The task is to determine the pressure that brings the lattice parameter a of TiGeO4 (F-43m) to 8.111 Å, allowing a deviation of 0.008 Å. Each run is a MACE-MPA-0+D3(BJ) calculation in MACE. Consider only 0, 1.5, 3, 4.5 and 6 GPa, since runs at any other setting are not possible here.

The run at 6 GPa returns 8.044 Å.

The current result is too low. It is known that pressure usually shortens the lattice parameters. The search therefore moves to 4.5 GPa, which gives 8.077 Å.

From the last two runs, a linear estimate gives 3.0 GPa. The run at the nearest setting, 3 GPa, yields 8.114 Å.

The value is accepted. In total, three runs were made.

The runs described above are listed below in the order in which they were made.

| pressure (GPa) | a (Å) |
|---|---|
| 6 | 8.044 |
| 4.5 | 8.077 |
| 3 | 8.114 |